At what strain along [110] under uniaxial stress is the minimum direct gap of SnO2 (rutile) equal to 4.450 eV, within 0.008 eV? HISS calculations in the unnamed code give the answer. The available settings are -0.8, 0, +0.8 and +1.6 %, and no others can be run.

The first run, at 0 %, gives 4.391 eV. Too low. One point gives no direction, so the next run is at +1.6 %, with 4.282 eV. By a straight line through the last two points, the target lies at about -0.87 %. -0.8 % is the nearest setting and gives 4.445 eV. This meets the target of 4.450 eV within the tolerance, and the search ends after three runs.